Picking one crystal from crystals of four elements by its maximum zone-centre phonon frequency without LO shift

The question is which of 12 crystals of four elements reaches a maximum zone-centre phonon frequency without LO shift of 642 cm⁻¹, within 30 cm⁻¹. Candidates are calculated one after another using PET-MAD-S 1.6 in UPET. The table gives the mean atomic mass of each candidate, known in advance.

```
candidate            mean atomic mass (u)
ScGa2B3N6 (Cm)                      25.07
ZrHfTiN3 (P3m1)                     59.93
Ca4ScNbSe8 (C2/m)                   66.42
Si4GePbN8 (Pm)                      36.02
In6SbAs2P3 (P31m)                   87.79
LuYP4C4 (P4/m)                      43.58
K2PbIF6 (Fm-3m)                     52.63
MgPb2TeSe2 (I4/mmm)                120.71
Zr3TiPt4Si4 (Pm)                   101.18
Hf2SeSCl4 (P4/mmm)                  76.23
Y2Sc2InN5 (I4/mmm)                  45.26
Mg2Zn2HgSe5 (I-4m2)                 77.48
```

The choice follows earlier results for crystals of four elements: those with a higher mean atomic mass mostly have a lower maximum zone-centre phonon frequency without LO shift.

The search begins with Zr3TiPt4Si4, whose maximum zone-centre phonon frequency without LO shift is 388 cm⁻¹.

To raise the result, the next crystal has a lower mean atomic mass: Mg2Zn2HgSe5, at 77.48 u. Its calculation gives 334 cm⁻¹.

Against the rule of thumb, Mg2Zn2HgSe5 moved the result away from the target. So the mean atomic mass is not the only factor. Searching on. Since the value is too low, K2PbIF6 is tried next for its lower mean atomic mass of 52.63 u. It gives 478 cm⁻¹.

Since the value is too low, Si4GePbN8 is tried next for its lower mean atomic mass of 36.02 u. It gives 1021 cm⁻¹.

A linear estimate from the last two results points to a mean atomic mass near 47.61 u. The closest remaining candidate is Y2Sc2InN5, at 45.26 u, which gives 634 cm⁻¹.

That matches the target of 642 cm⁻¹ within the tolerance. Search done after five runs.